**The strain along [1-100] under uniaxial stress at which Cu3Ag3Sn2 (P-6m2) reaches the wanted uniaxial stress**

In this part we want to find the strain along [1-100] under uniaxial stress at which the uniaxial stress of Cu3Ag3Sn2 (P-6m2) reaches −1.99 GPa, within 0.20 GPa. To answer this we ran calculations with r2SCAN in VASP 6.6.1. Our choice was restricted to the settings we could actually run, which were -2.4, -1.2, +1.2 and +2.4 %.

The run at −1.2 % comes out at −1.06 GPa. Our current value is too high. From physics we expect that more stretching needs more tensile stress. Following that, we chose −2.4 %, and it gave −2.06 GPa. This is close enough to −1.99 GPa, and we are done after two runs.